**Search among crystals of space group Pmmm for a crystal with the wanted shear modulus**

Which of 14 crystals of space group Pmmm has a shear modulus of 60.1 GPa, within 3.0 GPa? We calculate the shear modulus for one candidate at a time with PET-OMat-S in UPET 0.3.1. Earlier calculations give the mean nearest-neighbour distance of each candidate, as listed below.

```
candidate,mean nearest-neighbour distance (Å)
WSi2GeO8,1.8490
Al4NiIr2Ru,2.5677
MnFe2Ni,2.4857
RbLaSi4,2.7139
Cr3NiC4,2.0259
HfTa3C4,2.2467
Mn2FeCoNi12,2.4825
Nb2CoNi,2.7024
Ti2V2PdSi3,2.5794
Sc4GaInN6,2.2322
AlCo2Pt,2.4990
Mn2AlAu,2.6722
Al4NiCu2Ru,2.5482
CoCuPdPt,2.6346
```

Among crystals of space group Pmmm, a larger mean nearest-neighbour distance mostly goes with a lower shear modulus, according to earlier results. The search uses this to choose among the candidates.

The search begins with MnFe2Ni. Its shear modulus comes out at 75.1 GPa. The result lies above the target. We move to a larger mean nearest-neighbour distance and take Al4NiIr2Ru (2.5677 Å), which yields 115.0 GPa. The value for Al4NiIr2Ru departs from the target instead of approaching it, so the mean nearest-neighbour distance alone does not guide the search reliably. Further candidates follow. Since the value is too high, the next choice is RbLaSi4, with a larger mean nearest-neighbour distance of 2.7139 Å. The calculation returns 21.1 GPa. A linear estimate from the last two results points to a mean nearest-neighbour distance near 2.6532 Å. The closest remaining candidate is CoCuPdPt, at 2.6346 Å, and it yields 61.7 GPa. This crystal is the one the search looks for, so the search ends here.